The aim is to find the biaxial strain in the (001) plane at which Mg2TiSn3O10 (Cm) has a density of 5.03 g/cm³, to within 0.01 g/cm³. Calculations were performed with rigid-ion Morse using LAMMPS. The search is restricted to the computed settings, namely 0, +0.75, +1.5 and +2.25 %.

Starting at +2.25 %, the value obtained is 4.87 g/cm³. As stretching a crystal usually lowers its density, and the value obtained so far was too low, the search continued with +1.5 %. The result was 4.92 g/cm³. A linear estimate from the last two results places the target near -0.15 %. The closest setting, 0 %, gives 5.03 g/cm³. With this result the target of 5.03 g/cm³ is met within the tolerance, and the search ends.